CrMo7N8 (Cm): setting the volume per atom by biaxial strain in the (001) plane

Target: a volume per atom of 9.84 Å³ for CrMo7N8 (Cm), within 0.01 Å³. The setting varied is biaxial strain in the (001) plane, and each run uses PET-OMat-S in UPET. The choice of setting is confined to -1.5, -1, -0.5 and 0 %.

First run: 9.91 Å³ at 0 %. The value so far is too high. Since stretching a crystal usually gives it more volume, the next setting is -0.5 %, which gives 9.84 Å³. That meets the target of 9.84 Å³ within the tolerance, and the search stops after two runs.